# Looking through crystals of space group I4/mmm for a given elastic constant C33

This entry searches 17 crystals of space group I4/mmm for one with an elastic constant C33 of 316.4 GPa, allowing 10.0 GPa. I calculate candidates in turn with PBE, using the unnamed plane-wave code. Earlier calculations provide the mean nearest-neighbour distance for all candidates, listed here.

| candidate | mean nearest-neighbour distance (Å) |
|---|---|
| Cs4RbCa2As3 | 3.4947 |
| Y2ScAlN4 | 2.2790 |
| In4Ag | 3.1744 |
| Bi2SeO2 | 2.5377 |
| In4Cu | 3.0452 |
| Ba3V2O7 | 2.1612 |
| Sc4AlN5 | 2.1486 |
| TaW3Si8 | 2.6382 |
| Na4MgTe2Br2 | 2.8737 |
| Al2Pt | 2.6011 |
| HfAl3 | 2.8260 |
| Sc4GaN5 | 2.1976 |
| Y2ScGaN4 | 2.3202 |
| Cs2RbI3 | 3.8187 |
| LaC2 | 1.7432 |
| Y2Ga5In | 3.0646 |
| Sc3InN4 | 2.2495 |

For crystals of space group I4/mmm, earlier results suggest that a larger mean nearest-neighbour distance mostly goes with a lower elastic constant C33, and the choice of candidates follows this. The first candidate is LaC2, and its elastic constant C33 comes out as 342.2 GPa. Too high, so I pick Sc4AlN5, whose mean nearest-neighbour distance is larger at 2.1486 Å. Its result is 380.1 GPa. The result for Sc4AlN5 moved away from the target, against the rule of thumb, so mean nearest-neighbour distance is not all that matters. The search continues. Since the value is too high, a larger mean nearest-neighbour distance is needed. Y2ScGaN4 has 2.3202 Å and gives 244.6 GPa. The last two results, on a straight line, call for a mean nearest-neighbour distance near 2.2293 Å. Sc3InN4 comes closest with 2.2495 Å and gives 323.1 GPa. So this is the crystal that fits the target of 316.4 GPa. The search ends after four runs.